# Finding a target substitution energy among zinc-doped crystals

Starting from 12 zinc-doped crystals, candidates were calculated one by one with r2SCAN in the unnamed code to find one with a substitution energy of 2.4 eV, within 0.1 eV.

For each candidate, the change in volume per atom from earlier calculations is given here.

```
candidate	crystal structure	defect	change in volume (%)
AlGaIn2Sb4	P3m1	Zn-doped, −2.4% biaxial strain in the (0001) plane, cell of 32 atoms	-0.5
Nb2GaC	P6_3/mmc	Zn-doped, cell of 32 atoms	0.1
Al3InN4	P3m1	Zn-doped, cell of 32 atoms	0.9
HfCo4Ge6	I-42m	Zn-doped, cell of 33 atoms	-0.5
AlGa3As2P2	Cm	Zn-doped, cell of 32 atoms	-0.3
NiPdSi2	Pmn2_1	Zn-doped, cell of 32 atoms	0.1
Hg3TeS2	P3m1	Zn-doped, cell of 24 atoms	-2.1
W4Si7Ge	Amm2	Zn-doped, cell of 36 atoms	0.4
Ge	P4_32_12	Zn-doped, cell of 48 atoms	0.1
VMo4Si2Ge	I4/mcm	Zn-doped, cell of 32 atoms	-0.2
MgAlAu2	P6_3/mmc	Zn-doped, cell of 32 atoms	0.0
YGa2N3	P3m1	Zn-doped, cell of 24 atoms	0.5
```

For zinc-doped crystals, earlier results indicated that the substitution energy is mostly higher where the change in volume per atom is larger. This was used to pick candidates.

1. Zn-doped Hg3TeS2 was taken as the first candidate. Its substitution energy was −1.0 eV.
2. To raise the value, a larger change in volume per atom was needed. Zn-doped AlGa3As2P2, with a change in volume per atom of −0.3 %, came next and gave 1.3 eV.
3. A linear estimate from the last two results placed the target near a change in volume per atom of 0.6 %. The closest remaining candidate was Zn-doped YGa2N3, at 0.5 %, which gave 2.4 eV.

With this, the crystal matching 2.4 eV had been found, after three runs.